**Selecting from crystals that contain iridium by density of states near the Fermi level**

This section searches 8 crystals that contain iridium for one with a density of states near the Fermi level of 1.3 states/eV per atom, within 0.1 states/eV per atom, calculating one candidate at a time with PBE in VASP.

For each candidate, earlier calculations provide the mean nearest-neighbour distance:

| candidate | structure | mean nearest-neighbour distance (Å) |
|---|---|---|
| Cu5Ir | R-3m | 2.431 |
| AuIr | CsCl type | 2.758 |
| Rh2Ir | CdI2 type | 2.714 |
| TiIrSi2 | Pmn2_1 | 2.484 |
| NiIr2Si6 | I4/mmm | 2.419 |
| Co3Ir | R-3m | 2.506 |
| NiIrGe2 | Pmn2_1 | 2.430 |
| ZrGa3Ir4 | Im-3m | 2.707 |

Since earlier results for crystals that contain iridium show a higher density of states near the Fermi level mostly where the mean nearest-neighbour distance is larger, the candidates are chosen with this in mind.

1. For ZrGa3Ir4, the first candidate, the result is 0.6 states/eV per atom.
2. For AuIr, chosen for its larger mean nearest-neighbour distance of 2.758 Å after a result that was too low, the calculation gives 1.6 states/eV per atom.
3. According to a straight line through the last two results, the target corresponds to a mean nearest-neighbour distance near 2.743 Å. Rh2Ir, whose mean nearest-neighbour distance of 2.714 Å is closest among those left, yields 1.2 states/eV per atom.

Since the result falls within the tolerance of the target, this crystal is the answer and the search ends.